Which of 9 crystals of three elements has a refractive index of 2.017, within 0.030? Each candidate is calculated in turn. The calculations use PBEsol in VASP 6.6.1.

The table below shows the minimum direct gap for each candidate. These values come from earlier calculations.

```
candidate          minimum direct gap (eV)
Be2TeSe (P-4m2)                       1.70
LuTaO4 (I4_1/amd)                     4.23
Al4As3P (R3m)                         2.00
ZrSi2O6 (C2)                          5.41
LaAlO3 (R-3c)                         3.98
Si5PbN8 (F-43m)                       2.38
LaYCl6 (P-6)                          4.04
AgBiO2 (R-3m)                         2.00
AlGaO3 (R-3)                          4.19
```

Among crystals of three elements, a larger minimum direct gap mostly goes with a lower refractive index. Earlier results show this. The choice of candidate follows from it.

First candidate: Be2TeSe. The calculation gives 2.631. That is too high. The next candidate has a larger minimum direct gap. It is LaYCl6, with a minimum direct gap of 4.04 eV. It gives 1.992. This is the crystal sought. The search is complete.